For GeO2 (rutile), the aim was to find the pressure at which the change in volume per atom reaches -1.001 %, to within 0.100 %. The calculations were made with rigid-ion Morse in LAMMPS. As it stands, we can compute results at 3, 6, 9 and 12 GPa and at no other settings.

The starting point was 12 GPa, where the result was -3.818 %. 9 GPa was tried next, because the first run, made at the end of the range of settings, gave a value that was too low and left candidates on one side only. It gave -2.939 %.

Drawing a straight line through the last two results, one arrives at about 2.4 GPa. The closest setting available is 3 GPa, and it gave -1.040 %. As this is within the tolerance, no further runs were needed. The search took three runs in total.